**Finding the strain along [0001] under uniaxial stress that gives HfS2 (CdI2 type) a chosen minimum direct gap**

Runs in Quantum ESPRESSO 7.5 with rev-vdW-DF2 are used to find the strain along [0001] under uniaxial stress at which the minimum direct gap of HfS2 (CdI2 type) comes to 1.80 eV, to within 0.01 eV. Runs are possible only at -2, -1, 0, +1 and +2 %.

Starting at +2 %, the value comes out at 1.84 eV.

Since the first run sat at the edge of the available settings and its value was too high, the remaining settings all lie on one side. Of these, 0 % is tried next and gives 1.80 eV. That is within the tolerance, so the search ends here.